### Worked exercise: searching crystals of space group P2_1/m for a given mean nearest-neighbour distance

The task is to find, among 12 crystals of space group P2_1/m, one whose mean nearest-neighbour distance is 1.846 Å to within 0.030 Å. Each candidate is calculated in turn with LDA in GPAW 26.7.0. The following table gives the known mean atomic mass of each candidate.

```
candidate  mean atomic mass (u)
Ni2SiGe                    54.5
ZrS3                       46.9
Si2GeN4                    26.4
TiTaSi4                    56.9
Hf2GeN4                    69.4
K4I2BrCl                   65.7
GeSn2N4                    52.3
HfS3                       68.7
ZrTiSi2                    48.8
HfSnO4                     60.2
Ge2SiN4                    32.8
HfSeS                      96.5
```

We can be guided by a trend seen before in crystals of space group P2_1/m: those with a higher mean atomic mass mostly have a larger mean nearest-neighbour distance.

We start with Si2GeN4. The calculation gives 1.742 Å. The result is below the target. The next candidate should have a higher mean atomic mass, so we take Ge2SiN4 (32.8 u) and obtain 1.772 Å. From a straight line through the last two results we estimate a mean atomic mass of 48.6 u. The nearest candidate left is ZrTiSi2, with 48.8 u, giving 2.512 Å. Since the value is too high, we look for a lower mean atomic mass. ZrS3, at 46.9 u, gives 2.326 Å. At this point the search stops without a match. From the results so far and the rule that guided the search, the crystal we want should have a mean atomic mass between 32.8 u and 46.9 u, yet none of the untried candidates falls in that range. The closest result came from Ge2SiN4, with 1.772 Å.